Search over pressure for a chosen minimum direct gap of KCuH2O2 (C2)

This entry records a search over pressure for KCuH2O2 (C2). The target is a minimum direct gap of 2.692 eV, within 0.004 eV, and each run is a PBEsol calculation in Quantum ESPRESSO. The available runs cover 0, 2.5, 5 and 10 GPa and nothing in between.

I start at 0 GPa and get 2.469 eV. My first run used a setting at one end of the available range, and the value came out too low. That left only the settings on one side. I ran 2.5 GPa next, and it gave 2.620 eV. I go further in the same direction, to 5 GPa, and obtain 2.682 eV. The last step went the right way but not far enough, so I go further, to 10 GPa. It gives 2.704 eV. No available setting hits the target of 2.692 eV within the tolerance. It lies between the results of 5 GPa and 10 GPa, which are next to each other. Of these two, 5 GPa comes closest, giving 2.682 eV. By a straight line between them, the target would be reached at about 7.3 GPa.